This brief looks among 10 crystals of space group Amm2 for one with a maximum zone-centre phonon frequency without LO shift of 390 cm⁻¹, with a tolerance of 30 cm⁻¹. Runs use PET-OMAD-S in UPET, one candidate at a time.

Earlier calculations give the mean nearest-neighbour distance of each candidate:

| candidate | mean nearest-neighbour distance (Å) |
|---|---|
| TaW3N4 | 2.1780 |
| SiGe7 | 2.4276 |
| TaNb4CN4 | 2.2127 |
| Al2B2SbN3 | 1.6570 |
| Si5C3 | 1.8439 |
| La2ZnSi | 2.8590 |
| MoPbO5 | 1.9273 |
| Zn3GaPt3Sn | 2.6031 |
| Ta2Nb3P5 | 2.5211 |
| Nb3Zn4W3 | 2.4674 |

For crystals of space group Amm2, earlier results show mean nearest-neighbour distance and maximum zone-centre phonon frequency without LO shift mostly moving in opposite directions: a larger mean nearest-neighbour distance usually means a lower maximum zone-centre phonon frequency without LO shift. I pick candidates accordingly. First, La2ZnSi: 234 cm⁻¹. That is too low, so I turn to a crystal with a smaller mean nearest-neighbour distance: Zn3GaPt3Sn, at 2.6031 Å. It gives 217 cm⁻¹. For Zn3GaPt3Sn, the value went the wrong way, which shows that the mean nearest-neighbour distance is only part of the picture. Since the value falls short, I move to a smaller mean nearest-neighbour distance and choose SiGe7 (2.4276 Å). The result is 375 cm⁻¹. At 375 cm⁻¹, SiGe7 meets the target of 390 cm⁻¹, after three runs.